Bulk modulus across crystals of space group P6_3/mmc that contain tin: searching for a target value

Out of 9 crystals of space group P6_3/mmc that contain tin, the goal is one with a bulk modulus of 64 GPa, within 2 GPa. Candidates are calculated one after another with PET-OMAD-S in UPET 0.3.1.

From earlier calculations we already know the volume per atom of each candidate:

```
candidate,volume per atom (Å³)
LiCdSn,21.8
SiSn,26.8
GaSn2N,18.7
Sn,34.8
AlSn2N,18.2
Sn2CS,17.7
Al3Sn,18.9
Ti2Sn,17.7
LiMgSn,21.6
```

Earlier results for crystals of space group P6_3/mmc that contain tin show that those with a larger volume per atom mostly have a lower bulk modulus. That is a useful guide when choosing the next candidate. For Ti2Sn, the first one tried, the bulk modulus is 114 GPa. The result is above the target, so I moved to a crystal with a larger volume per atom, namely SiSn (26.8 Å³). That gives 57 GPa. The result is below the target, so I moved to a crystal with a smaller volume per atom, namely LiCdSn (21.8 Å³). That gives 52 GPa. So LiCdSn didn't follow the trend. Its result is further off, and the volume per atom is evidently not all that counts. We are below the target, so I chose Al3Sn, which has a smaller volume per atom (18.9 Å³). The calculation gives 63 GPa. So this crystal is the one, found after four runs.